Our task is to find, among 16 crystals that contain antimony, a crystal whose maximum zone-centre phonon frequency without LO shift is 372 cm⁻¹, within 9 cm⁻¹. We use r2SCAN in VASP and calculate one candidate after another.

The table below lists the mean nearest-neighbour distance for each candidate, taken from earlier calculations.

| candidate | structure | mean nearest-neighbour distance (Å) |
|---|---|---|
| RbCdSb | P4/nmm | 3.22 |
| GaIn2SbAs2 | Imm2 | 2.56 |
| YPtSb | half-Heusler | 2.85 |
| GaInSb2 | P3m1 | 2.71 |
| AlInSbP | R3m | 2.49 |
| Ga3Sb2P | I-4m2 | 2.53 |
| Mg2AgSb | Heusler | 3.02 |
| Ga2InSbAs2 | P3m1 | 2.55 |
| AlInSbAs | Pmm2 | 2.59 |
| Al3InSb4 | I-42m | 2.69 |
| GaIn2SbAs2 | P3m1 | 2.58 |
| AlIn2Sb3 | I-4m2 | 2.76 |
| NiSb2 | Pnnm | 2.54 |
| Al3SbAs2 | P3m1 | 2.49 |
| NbCoSb | half-Heusler | 2.57 |
| GaSb5As2N4 | P31m | 2.18 |

Earlier results tell us something useful about crystals that contain antimony: when the mean nearest-neighbour distance is larger, the maximum zone-centre phonon frequency without LO shift is mostly lower. This guides which candidate we pick.

Our first candidate, Ga2InSbAs2, gives 245 cm⁻¹.

That is too low, so next we try a crystal with a smaller mean nearest-neighbour distance: GaSb5As2N4, whose mean nearest-neighbour distance is 2.18 Å. It gives 579 cm⁻¹.

The value is above the target. We move to a larger mean nearest-neighbour distance and pick NiSb2, with 2.54 Å, which gives 239 cm⁻¹.

Since the result is too low, the next candidate should have a smaller mean nearest-neighbour distance. We take Al3SbAs2 (2.49 Å) and get 372 cm⁻¹.

This crystal meets the target of 372 cm⁻¹, so no more candidates need to be checked. In total the search took four runs.